The question was which of these 11 crystals of space group P2/m has a minimum direct gap of 0.20 eV, give or take 0.05 eV. I ran the candidates one by one with LDA in Quantum ESPRESSO. The structures were relaxed with r2SCAN before these calculations. For guidance I used the mean atomic mass, which is known for all of them:

| candidate | mean atomic mass (u) |
|---|---|
| Sc5InN6 | 35.30 |
| Y3Sc2AlN6 | 38.97 |
| YSc2InN4 | 43.71 |
| Y5InN6 | 53.62 |
| HfCd4SnO8 | 62.49 |
| TaNbO5 | 50.55 |
| TaVO5 | 44.56 |
| TaSbO5 | 54.67 |
| HfGe4SnO8 | 51.12 |
| SiSn3O8 | 42.68 |
| Y3Sc2InN6 | 46.29 |

Earlier results for crystals of space group P2/m show that those with a higher mean atomic mass mostly have a larger minimum direct gap. I used that to pick the next candidate.

The first run was for HfCd4SnO8. It gave a minimum direct gap of 0.90 eV. Too high. Next was Y5InN6, with a lower mean atomic mass of 53.62 u. The result was 0.57 eV. A straight line through the two latest results hits the target at a mean atomic mass of about 43.67 u. The best match left is YSc2InN4, at 43.71 u, and it gave 0.71 eV. The result for YSc2InN4 moved away from the target, against the rule of thumb. So mean atomic mass isn't all that counts. I carried on with the search. We need a lower result, so we take Y3Sc2AlN6, with a lower mean atomic mass of 38.97 u. The calculation gives 0.17 eV. This one fits, so I stopped here.